## Finding the pressure that gives AlCu3 (Fm-3m) a target change in volume per atom

For AlCu3 (Fm-3m), I want the pressure that puts the change in volume per atom at −8.95 %, within 0.40 %. The runs use r2SCAN in the unnamed code. My calculations cover 5, 10, 15 and 20 GPa and nothing else.

I start at 10 GPa, which gives −5.62 %.

The result lies above the target, but the direction is not yet clear from one run, so I try 15 GPa. That gives −7.87 %.

The last step went the right way but not far enough, so I go on to 20 GPa. It gives −9.86 %.

Between 15 GPa and 20 GPa there is no further setting to try, and the target of −8.95 % lies between their results. Neither result is within the tolerance, so I report the closer one, 20 GPa, with −9.86 %. Linear interpolation suggests the target would be reached at about 17.7 GPa.

All runs mentioned so far are summarized below, in the order they were done.

| pressure (GPa) | change in volume (%) |
|---|---|
| 10 | −5.62 |
| 15 | −7.87 |
| 20 | −9.86 |